Goal: find the pressure at which the volume per atom of Zn3SeS2 (P6_3mc) reaches 19.4 Å³, within 0.1 Å³. We run Stillinger-Weber calculations in LAMMPS. The setup allows runs at 0, 2, 4, 6 and 8 GPa and at no other settings.

We start at 0 GPa and get 20.9 Å³. So far the value is too high, and pressure lowers the volume per atom. This points to 4 GPa as the next setting. It gives 20.0 Å³. A straight line through the last two runs reaches the target at about 6.7 GPa. The nearest available setting is 6 GPa, and it gives 19.7 Å³. From the last two runs a straight line gives roughly 8.0 GPa. We take 8 GPa as the nearest setting. Result: 19.4 Å³. The value is close enough to 19.4 Å³, so the search closes after four runs.